This search looked among 16 crystals of space group P2/m for one with a Young's modulus of 207.6 GPa, within 6.0 GPa. Candidates were calculated one after another using SevenNet-l3i5 in SevenNet. Values of the mean nearest-neighbour distance were available from earlier calculations for all candidates. They are collected in the table below.

| candidate | mean nearest-neighbour distance (Å) |
|---|---|
| FeCo2Pt | 2.5887 |
| NbWMo2 | 2.7335 |
| YAl2InN4 | 2.1438 |
| FeNiPt2 | 2.6564 |
| FeCo2Pd | 2.5911 |
| FeCo2Ni | 2.4985 |
| Fe2NiIr | 2.5613 |
| YScIn2N4 | 2.3384 |
| FeCoNi | 2.4784 |
| HfIrRu2O8 | 1.9848 |
| YAl2GaN4 | 2.0912 |
| SrCaMg4Bi4 | 3.0394 |
| CoNi2WSi8 | 2.3383 |
| HfTiTa2N4 | 2.1849 |
| HfTiCr2N4 | 2.0861 |
| Mn3FeSb4 | 2.6658 |

In earlier results for crystals of space group P2/m, those with a larger mean nearest-neighbour distance mostly had a lower Young's modulus, and this trend guided the search.

The first candidate was FeCoNi, with a Young's modulus of 177.3 GPa.

The value fell short of the target, so the search moved to a smaller mean nearest-neighbour distance, taking YScIn2N4 (2.3384 Å). It gave 206.5 GPa.

This crystal met the target of 207.6 GPa and was therefore the one sought.